Our aim is a mean nearest-neighbour distance of 2.3319 Å for TiNbAlC (P-3m1), within 0.0010 Å, by choosing the biaxial strain in the (0001) plane. We find the right setting through PBE calculations done with VASP. Keep in mind that runs are possible at -1.5, -0.75, 0, +0.75 and +1.5 % and at no other settings.

The first run, at +1.5 %, gives 2.3441 Å. We know that stretching a crystal usually moves its atoms apart. With the current value too high, this points to 0 % as the next setting, and the run there gives 2.3324 Å. That lies close enough to the target of 2.3319 Å, and the search is complete after two runs.